### Control of lattice parameter a in VTl3Se4 (I-43m) by share of Se replaced by S

We determine, with MACE-MPA-0 calculations in MACE, the share of Se replaced by S that brings the lattice parameter a of VTl3Se4 (I-43m) to 7.8037 Å within 0.0080 Å. The available settings are limited to 0, 25, 50 and 75 %.

A first calculation at 50 % gives 7.6975 Å. This falls short of the target. A second run at 0 % is needed to find the direction, and it gives 7.8011 Å. The result lies within the tolerance, so the search stops here.